### Finding the strain along [100] under uniaxial stress that gives Sr2AgO4 (I4/mmm) a chosen volume per atom

We seek the strain along [100] under uniaxial stress at which Sr2AgO4 (I4/mmm) has a volume per atom of 15.09 Å³, within 0.01 Å³. The calculations use PET-OMat-S in UPET 0.3.1. Only the following settings can be computed: 0, +0.5, +1 and +1.5 %.

The search begins at +1 %. This gives 15.04 Å³. The value so far is too low. We know that stretching a crystal usually gives it more volume. The next setting is therefore +1.5 %. It gives 15.08 Å³. This is close enough. The search is complete after two runs.